### The density of TiCu (P4/nmm) as a function of pressure

Using PBE in SIESTA, we looked for the pressure at which the density of TiCu (P4/nmm) comes to 6.777 g/cm³, allowing a deviation of 0.030 g/cm³. Calculations are available only at 0, 4, 8 and 16 GPa, so the answer is limited to these settings.

At 0 GPa, the starting point, the result is 6.440 g/cm³. So far the result is too low. Because pressure raises the density, the search continued with 4 GPa and obtained 6.615 g/cm³. From a straight line through the two latest points, the target should lie at about 7.7 GPa. The closest setting, 8 GPa, gives 6.786 g/cm³. That is close enough to the target, 6.777 g/cm³, and the search stops here after three runs.